Find the biaxial strain in the (110) plane for which the Fermi velocity of ScSb (rock salt) equals 6.869 ×10⁵ m/s, within 0.008 ×10⁵ m/s. The calculations use PBEsol and run in the unnamed code. A calculation is possible at -1, -0.5, 0, +0.5 and +1 %, but at no other setting.

First, a run at -1 %. This gives 6.979 ×10⁵ m/s.
Since the first run sits at the end of the range and gives a value that is too high, only one direction is open. We try 0 %. This gives 6.912 ×10⁵ m/s.
A linear estimate from the last two runs gives about +0.64 %. The nearest available setting is +0.5 %. There we get 6.866 ×10⁵ m/s.
This value is close enough to the target of 6.869 ×10⁵ m/s. The search stops here.